We calculate the phonon-limited resistivity at 300 K of Al3Pt2 (P-3m1) with PBEsol in the unnamed plane-wave code at several values of the pressure until it equals 5.3 μΩ cm within 0.1 μΩ cm. Runs are possible only at 0, 5, 10 and 20 GPa.

First, at 0 GPa, the result is 6.2 μΩ cm. Since the first run, at an end setting, already gave a value that is too high, only one side is left. Next: 5 GPa, giving 5.7 μΩ cm. The last two runs, joined by a straight line, point to about 9.0 GPa. At 10 GPa, the closest available, the result is 5.3 μΩ cm. The target of 5.3 μΩ cm is met within the tolerance, and the search stops here.